This search looks for the biaxial strain in the (11-20) plane that gives BP (wurtzite) a mean nearest-neighbour distance of 1.9740 Å, within 0.0010 Å. All runs use PBE+rVV10L in VASP. The available settings are 0, +0.8, +1.6 and +2.4 %, and no others can be run.

Our first run is at 0 %, with a result of 1.9602 Å. Given that stretching a crystal usually moves its atoms apart, and with the last value too low, the search moves on to +0.8 %. That run gives 1.9655 Å. Drawing a straight line through the last two results puts the target near +2.08 %. We run the closest setting, +2.4 %, and get 1.9760 Å. With +0.8 % and +2.4 % on either side of the target, +1.6 % is the natural next step. It gives 1.9708 Å. So the target of 1.9740 Å is bracketed by two neighbouring settings, +1.6 % and +2.4 %, without either being close enough. The closest result is 1.9760 Å, for +2.4 %. A linear estimate between the two puts the crossing at about +2.09 %.